Dependence of the density of SiGe (wurtzite) on strain along [11-20] under uniaxial stress

Target: density of SiGe (wurtzite) equal to 3.84 g/cm³ ± 0.01 g/cm³, varying the strain along [11-20] under uniaxial stress. Method: r2SCAN, run in GPAW. Calculations are available only at the following settings: -1.2, 0, +1.2 and +2.4 %.

Run 1: at 0 %, result 3.90 g/cm³. The current result is too high, and stretching a crystal usually lowers its density. The search therefore moves to +2.4 %. Result: 3.84 g/cm³. The result lies within the tolerance, so the search ends here.